Candidates from a set of 11 crystals that contain scandium are calculated in turn, with r2SCAN+rVV10 in VASP 6.6.1, until one has a band gap within 0.20 eV of 0.90 eV.

Earlier calculations provide the following volume per atom for the candidates.

| candidate | volume per atom (Å³) |
|---|---|
| ScCuGe (P-62m) | 16.07 |
| ScBN2 (Pmm2) | 10.29 |
| Sc2TlBi3 (P-6m2) | 30.07 |
| ThSc (P4/mmm) | 28.27 |
| Sc2Te2Se (R-3m) | 27.60 |
| YSc4InN6 (Cm) | 12.16 |
| Sc2O3 (R-3c) | 11.71 |
| ScSbTe2S (R3m) | 27.64 |
| LaScAl2O6 (P-3m1) | 11.78 |
| Sc3Ge2BiTe8 (Pm) | 30.38 |
| ScGaS3 (P3m1) | 21.36 |

Previous results for crystals that contain scandium relate the two properties. Those with a larger volume per atom mostly have a smaller band gap, and this directs the choice. Starting with Sc2Te2Se, the result is 0.46 eV. Since the value is too low, the search moves to a smaller volume per atom. ScCuGe, with 16.07 Å³, gives 0.00 eV. Contrary to the expected tendency, ScCuGe lies further from the target than before. The volume per atom alone does not decide the outcome, and the search goes on. A value below the target calls for a smaller volume per atom. The choice is LaScAl2O6, whose volume per atom is 11.78 Å³, and its result is 4.00 eV. To bring the value down, a candidate with a larger volume per atom is taken: YSc4InN6, at 12.16 Å³. The result is 0.95 eV. This crystal is the one sought, and the search ends.